The film height of BiIO (single layer) was to be brought to 6.126 Å, within 0.007 Å, by choice of the biaxial strain in its plane. The runs used r2SCAN in VASP. Runs were possible only at the following settings: 0, +0.75, +1.5 and +2.25 %.

A first run at 0 % gave 6.177 Å. After the first run at an extreme setting gave a value that was too high, the search was limited to settings on one side. The result for +1.5 % was 6.076 Å. The last two runs, joined by a straight line, met the target near +0.76 %. The next run used +0.75 %, as near as was available, and gave 6.126 Å. The result fell within the tolerance, and no further runs were needed.

All runs described above are listed below in the order in which they were made.

```
strain (%),height (Å)
0,6.177
1.5,6.076
0.75,6.126
```